Question: at which thickness of a film with (0001) faces does the minimum direct gap of CdSnO3 (R-3) reach 1.532 eV, within 0.030 eV? I answer it with PBE calculations in SIESTA 5.4.2. Before these calculations I had relaxed all crystal structures with LDA. My calculations are restricted to 4.9, 9.9, 14.8 and 19.7 Å, so the answer has to come from those runs.

At 14.8 Å the first run gives 1.638 eV.

That is too high, and one run does not tell me which way to move, so I try 9.9 Å next. It gives 1.850 eV.

That went the wrong way, so I try 19.7 Å, on the other side. It gives 1.540 eV.

The result matches the target of 1.532 eV closely enough, so I end the search.